### The biaxial strain in the (0001) plane that brings GeSeS (P3m1) to a chosen maximum zone-centre phonon frequency without LO shift

Which biaxial strain in the (0001) plane puts the maximum zone-centre phonon frequency without LO shift of GeSeS (P3m1) at 362.49 cm⁻¹, allowing 0.60 cm⁻¹ either way? Runs with PBE+D3(BJ) in VASP 6.6.1 provide the answer. The calculations could be run only at -2.4, -1.6, -0.8 and 0 %.

A first run at 0 % returns 350.44 cm⁻¹.
The first result, from an end of the range, was too low. All remaining settings lie on one side of it. The next choice is -1.6 %. That run returns 356.87 cm⁻¹.
By a linear estimate, the target lies near -3.00 %. The next run uses the closest setting, -2.4 %. It returns 362.91 cm⁻¹.
It lies within the tolerance of the target. No further run is needed.

The table below lists every run described above, in the order in which it was made.

| strain (%) | max. phonon at Γ, no LO shift (cm⁻¹) |
|---|---|
| 0 | 350.44 |
| -1.6 | 356.87 |
| -2.4 | 362.91 |